We want to find, among 9 crystals of space group P2/m, one whose formation energy is −0.420 eV/atom to within 0.030 eV/atom. Each candidate is calculated in turn with PBE+D3(BJ) in the unnamed plane-wave code.

Below we list the mean atomic mass of all candidates, which is already known.

\begin{tabular}{lr}
\hline
candidate & mean atomic mass (u) \\
\hline
GaCuCl4 & 46 \\
Bi4Te3S3 & 131 \\
FeCoO4 & 30 \\
Ga4Se3S3 & 61 \\
ZrPtSe4 & 100 \\
VPtSe4 & 94 \\
PtMoS4 & 70 \\
PdPtSe4 & 103 \\
ZrPtS4 & 69 \\
\hline
\end{tabular}

Earlier results for crystals of space group P2/m show that those with a higher mean atomic mass mostly have a higher formation energy. This guides the choice of the next candidate.

The first candidate is ZrPtS4, and its formation energy comes out as −0.973 eV/atom.

Since the result is too low, we move to Bi4Te3S3, whose mean atomic mass of 131 u is higher. Its result is −0.317 eV/atom.

This is too high, so we turn to a crystal with a lower mean atomic mass: PdPtSe4, with 103 u. It gives −0.340 eV/atom.

Being above the target, this points to a lower mean atomic mass, so we try VPtSe4 at 94 u. It yields −0.432 eV/atom.

That settles the search: this crystal is the one that was looked for.